Finding the strain along [0001] under uniaxial stress that gives MoN (P6_3mc) a chosen density

For MoN (P6_3mc), the question is at which strain along [0001] under uniaxial stress the density reaches 9.38 g/cm³, within 0.01 g/cm³. Calculations with PBEsol in the unnamed plane-wave code answer it one run at a time. Only the following settings can be computed: -3, -2, -1 and 0 %.

A first calculation at -2 % yields 9.36 g/cm³. With the current result too low, physics offers a clear hint: stretching a crystal usually lowers its density. Following that hint, the search moves to -3 %, which gives 9.38 g/cm³. With this, the target of 9.38 g/cm³ is met within the tolerance, and no further runs are needed.